The question considered here is which of 10 films with (110) faces reaches a minimum direct gap of 0.919 eV to within 0.100 eV. Calculations in the unnamed code with PBEsol address it, candidate by candidate. For each candidate, the mean nearest-neighbour distance has been determined in previous calculations, as summarised in the table below.

| candidate | crystal structure | film | mean nearest-neighbour distance (Å) |
|---|---|---|---|
| HfO2(110) | P2_1/c | 10.8 Å | 2.0291 |
| ZrTiO4(110) | C2/m | 11.0 Å | 1.8780 |
| HfCu2Se3(110) | C2/m | 7.5 Å | 2.3674 |
| Th5Si5Se4O16(110) | – | 13 Å, Se at the surface | 1.8497 |
| PbSe(110) | rock salt | 4.4 Å | 2.8172 |
| Sr2SnO4(110) | Cmce | 10.4 Å | 2.1359 |
| Pb4TeSe2S(110) | P4mm | 6.1 Å | 2.7890 |
| SnPb4Se5(110) | I4/mmm | 6.1 Å | 2.7665 |
| GeSe2(110) | Pa-3 | 9.6 Å | 2.4405 |
| HfSiO4(110) | I4_1/amd | 11.6 Å | 1.7155 |

In selecting candidates, use is made of the observation, based on earlier results for films with (110) faces, that a larger mean nearest-neighbour distance is mostly associated with a smaller minimum direct gap. The search begins with HfCu2Se3(110), for which the calculation gives 1.029 eV. The result is above the target, which points to a crystal with a larger mean nearest-neighbour distance. For SnPb4Se5(110), with a mean nearest-neighbour distance of 2.7665 Å, the value obtained is 0.912 eV. The result matches the target of 0.919 eV within the tolerance, so this crystal is identified as the one sought.